The aim is to find the biaxial strain in the (11-20) plane at which the minimum direct gap of MgAl2C2 (P-3m1) reaches 2.811 eV, within 0.020 eV. Calculations with LDA in GPAW are used to answer this. Calculations are available only at the settings -2.4, -1.6, -0.8 and 0 %.

The search begins at 0 %, where the result is 3.003 eV. First run: extreme setting, value too high. Only the settings on one side remain, so −0.8 % comes next. Result: 2.934 eV. A straight line through the last two runs reaches the target at about −2.23 %. The nearest available setting is −2.4 %, which gives 2.772 eV. Since the results at −2.4 % and −0.8 % fall on opposite sides of the target, a run at −1.6 %, which lies between them, comes next. It yields 2.857 eV. Between the neighbouring settings −2.4 % and −1.6 %, the result passes the target of 2.811 eV, but neither setting gives a value within the tolerance. The closest result, 2.772 eV, belongs to −2.4 %. A linear estimate between the two puts the target at about −2.03 %.